Calculations with rSCAN in VASP, made one candidate at a time, are used to find which of 11 films with (001) faces reaches an electron affinity of 5.495 eV, within 0.200 eV. Before any of these values were calculated, the structures were relaxed using r2SCAN.

Here are the candidates alongside their band gap, as found in earlier calculations.

| candidate | crystal structure | film | band gap (eV) |
|---|---|---|---|
| Li4HN(001) | I4_1/a | 12.3 Å | 1.2 |
| SrH2(001) | Pnma | 10.8 Å | 3.4 |
| MgHf2O5(001) | Cmcm | 15.5 Å | 4.2 |
| SnO2(001) | Pbcn | 10.5 Å | 1.1 |
| AgReO4(001) | I4_1/a | 11.6 Å | 2.2 |
| CsK2I3(001) | – | 12 Å, K at the surface | 4.1 |
| CsI(001) | – | 12 Å, Cs at the surface | 4.4 |
| CaCl2(001) | Pnnm | 10.3 Å | 5.7 |
| InCl(001) | Cmcm | 11.2 Å | 2.0 |
| BaWO4(001) | I4_1/a | 12.5 Å | 5.0 |
| NaH(001) | rock salt | 7.2 Å | 3.6 |

Previous results for films with (001) faces suggest a useful rule: where the band gap is larger, the electron affinity is mostly smaller. The search makes use of this.

The first candidate is NaH(001), with an electron affinity of 0.839 eV. The result falls short, pointing to a crystal with a smaller band gap. We take SnO2(001), at 1.1 eV, and obtain 6.516 eV. A linear estimate from the two latest results places the target at about 1.5 eV in band gap. Li4HN(001), at 1.2 eV, is the closest remaining candidate, giving 1.373 eV. Here the search runs out of candidates. The guiding rule and the figures gathered over three runs suggest that the crystal in question ought to have a band gap between 1.1 eV and 1.2 eV. None of the untried crystals falls within those bounds, however. The best result remains that of SnO2(001), at 6.516 eV.